### Finding the biaxial strain in the (0001) plane that gives CrSe2 (CdI2 type) a chosen density

Calculations with rev-vdW-DF2 in VASP 6.6.1 seek the biaxial strain in the (0001) plane at which the density of CrSe2 (CdI2 type) equals 5.955 g/cm³, within 0.020 g/cm³. Runs can be made at -3, -1.5, 0, +1.5 and +3 % only.

The first run is made at 0 %. The result is 5.874 g/cm³. So far the value was too low. The search moved to −1.5 % because stretching a crystal usually lowers its density. This run gave 5.959 g/cm³. This is close enough to the target. The search took two runs in all.